The question is at which biaxial strain in the (0001) plane the volume per atom of TaWSe3S (P3m1) reaches 20.5 Å³, within 0.1 Å³. We answer it with PBE+D3(BJ) calculations in VASP. The settings we can actually compute are -0.75, 0, +0.75 and +1.5 %, and no others.

Starting from -0.75 %, we obtain 19.7 Å³. We are too low at the moment. We know that stretching a crystal usually gives it more volume. That points to 0 %, which gives 19.9 Å³.

Right direction, too short a step. At +0.75 %, further on, we get 20.2 Å³. Drawing a line through the last two points puts the target near +1.50 %. We take +1.5 %, the closest option, and get 20.5 Å³. This is close enough to 20.5 Å³, within the tolerance. The search ends after four runs.